One at a time, 11 crystals that contain gallium are calculated with PBE+D3(BJ) in VASP 6.6.1 until one has a maximum zone-centre phonon frequency without LO shift of 239 cm⁻¹, within 4 cm⁻¹. From earlier calculations, the candidates have the following values of bulk modulus.

| candidate | bulk modulus (GPa) |
|---|---|
| GaIn3Te2Se2 (P3m1) | 25.8 |
| Ga2SeS (P-3m1) | 33.0 |
| GaBAsN (P-6m2) | 74.2 |
| GaSe (P6_3/mmc) | 31.1 |
| GaCuI4 (C2/m) | 21.5 |
| Ga4Te2SeS (Cm) | 29.3 |
| Ga4TeSe2S (P3m1) | 30.8 |
| Ga4Te2SeS (Pm) | 29.1 |
| GaIn3Te4 (P3m1) | 24.3 |
| GaInSe2 (R3m) | 28.9 |
| GaInS2 (P3m1) | 32.1 |

For crystals that contain gallium, earlier results link a higher bulk modulus with a higher maximum zone-centre phonon frequency without LO shift in most cases. That trend steers the choice of candidate. Ga4TeSe2S is calculated first and gives 309 cm⁻¹. Since the value is too high, GaIn3Te2Se2 is chosen for its lower bulk modulus of 25.8 GPa. Its result is 238 cm⁻¹. This crystal is the one sought. The search is complete after two runs.